For ScAl3Ga4N8 (Pm), the question was at which strain along [100] under uniaxial stress its mean nearest-neighbour distance would equal 1.9315 Å, to within 0.0004 Å. Runs with PET-OMat-S in UPET were made to answer it. Only the settings -3, -2, -1 and 0 % were available for the runs.

The first value obtained, at -3 %, was 1.9287 Å. At this stage the result was too low. It is known that stretching a crystal usually moves its atoms apart, so the search moved to -1 %. There the value was 1.9346 Å. A straight line through the last two runs reached the target at about -2.1 %. The nearest available setting was -2 %, which gave 1.9317 Å. The result lay within the tolerance of the target, so the search for 1.9315 Å was complete after three runs.